The search covers 10 crystals of space group R3m and stops at one whose maximum zone-centre phonon frequency without LO shift is 408.67 cm⁻¹, within 30.00 cm⁻¹. Calculations use PBE+D3(BJ) in VASP, one candidate per run. Earlier calculations provide the volume per atom for the candidates as follows.

<table>
<tr><th>candidate</th><th>volume per atom (Å³)</th></tr>
<tr><td>SiPbCS</td><td>21.72</td></tr>
<tr><td>ZnCdAsCl</td><td>27.09</td></tr>
<tr><td>AlGaTeSe2</td><td>22.77</td></tr>
<tr><td>AlInAs2</td><td>25.51</td></tr>
<tr><td>InTe</td><td>35.17</td></tr>
<tr><td>SiGeN2</td><td>13.16</td></tr>
<tr><td>InBi3Se3S3</td><td>26.01</td></tr>
<tr><td>AlAgPCl</td><td>18.95</td></tr>
<tr><td>GaInS2</td><td>23.64</td></tr>
<tr><td>Zn2NCl</td><td>16.59</td></tr>
</table>

The choice of candidate follows a trend from earlier results for crystals of space group R3m: where the volume per atom is larger, the maximum zone-centre phonon frequency without LO shift is mostly lower.

For ZnCdAsCl, the first candidate, the result is 250.67 cm⁻¹.

Since the value is below the target, a crystal with a smaller volume per atom is chosen next. This is AlGaTeSe2, at 22.77 Å³, and it gives 337.82 cm⁻¹.

From the last two results, a linear estimate puts the target at about 19.26 Å³ in volume per atom. Among those left, AlAgPCl is nearest at 18.95 Å³, and its result is 402.38 cm⁻¹.

That is within the tolerance, which ends the search with this crystal.